## Searching crystals of space group I-42d that contain sulfur for a chosen elastic constant C13

The target is an elastic constant C13 of 38.8 GPa, with a tolerance of 2.0 GPa. There are 13 crystals of space group I-42d that contain sulfur to choose from. We calculate them one at a time, with PET-OMAD-S in UPET.

Before we start, let us look at what is known. Earlier calculations provide the formation energy of each candidate. The table lists them.

```
candidate,formation energy (eV/atom)
LiInS2,-0.949
ZnBeS2,-0.964
NaInS2,-0.863
ZnBi2S4,-0.450
AgGaS2,-0.525
NaGaS2,-0.965
AuBS2,-0.141
CuBS2,-0.428
GaCuS2,-0.617
NaAlS2,-1.211
InAgS2,-0.431
CsInS2,-0.942
CuInS2,-0.510
```

The formation energy is a good guide here. For crystals of space group I-42d that contain sulfur, earlier results show that a higher formation energy mostly means a higher elastic constant C13. We choose candidates with this in mind.

The search starts at CsInS2. There the elastic constant C13 is 17.0 GPa. This falls short of the target. Next we look for a higher formation energy. We take GaCuS2, whose formation energy is -0.617 eV/atom. It yields 70.0 GPa. A straight line through the last two results puts the target at a formation energy of about -0.808 eV/atom. Of the remaining candidates, NaInS2 comes nearest (-0.863 eV/atom), and it gives 28.8 GPa. This search ends without finding the wanted crystal. The results so far narrow the formation energy down to a range. The search rule narrows it in the same way. That range runs from -0.863 eV/atom to -0.617 eV/atom. No untried candidate has a formation energy inside it. The closest we came was NaInS2, at 28.8 GPa.